## Identifying a candidate with the required density among crystals of two elements

The aim is to find which of 11 crystals of two elements has a density of 7.6 g/cm³, to within 0.5 g/cm³. The density is calculated for one candidate at a time with PBEsol in the unnamed plane-wave code.

For each candidate, the mean atomic mass is available in advance, as follows.

```
candidate,structure,mean atomic mass (u)
NbPt3,P6_3/mmc,169.5
Ta2C,P-31m,124.6
ZrS2,P4_2/nmc,51.8
Fe3Co,P4/mmm,56.6
InAg,Imma,111.3
RhW,P4/mmm,143.4
SiGe4,Imm2,63.7
AlN,R3m,20.5
AgPt,I4_1/amd,151.5
CoS2,Pa-3,41.0
GeF3,Fm-3m,32.4
```

Among crystals of two elements, a higher mean atomic mass has mostly gone with a higher density in earlier results. This trend is used to choose which candidate to try. Starting with RhW gives a density of 16.5 g/cm³. Since the result is above the target, ZrS2 is chosen next for its lower mean atomic mass of 51.8 u. Its result is 4.3 g/cm³. Linear estimate from the last two results: mean atomic mass about 76.6 u. Closest remaining candidate: SiGe4, at 63.7 u. Result: 4.8 g/cm³. A straight line through the two most recent results gives an estimated mean atomic mass of 130.3 u for the target. Ta2C, whose mean atomic mass of 124.6 u is the nearest available, gives 15.2 g/cm³. The result lies above the target. The next choice, InAg, has a lower mean atomic mass of 111.3 u and gives 9.2 g/cm³. On the basis of the search rule and the values obtained, the required mean atomic mass lies between 63.7 u and 111.3 u. None of the candidates not yet calculated has a mean atomic mass in this interval, and the search therefore stops here. The nearest value obtained was 9.2 g/cm³, for InAg.